Finding the biaxial strain in the (0001) plane that gives LaGa2 (P6/mmm) a chosen density

The question here is which biaxial strain in the (0001) plane gives LaGa2 (P6/mmm) a density of 6.73 g/cm³, to within 0.01 g/cm³. Calculations with PBEsol, run in SIESTA, are used to answer it. The possible settings for a run are limited to -1.5, -0.75, 0, +0.75 and +1.5 %, so the answer has to be found among these values.

Starting at 0 %, the result is 6.62 g/cm³. So far the result is too low. It is known that stretching a crystal usually lowers its density. The search therefore continues with -0.75 %, and the calculation returns 6.69 g/cm³. From the last two results a linear estimate of -1.18 % follows. The nearest available setting to this is -1.5 %, which gives 6.75 g/cm³. The target of 6.73 g/cm³ lies between the results for -1.5 % and -0.75 %, which are neighbouring settings, but neither result is within the tolerance. The closest is -1.5 %, with 6.75 g/cm³. A straight line between the two results reaches the target at about -1.25 %.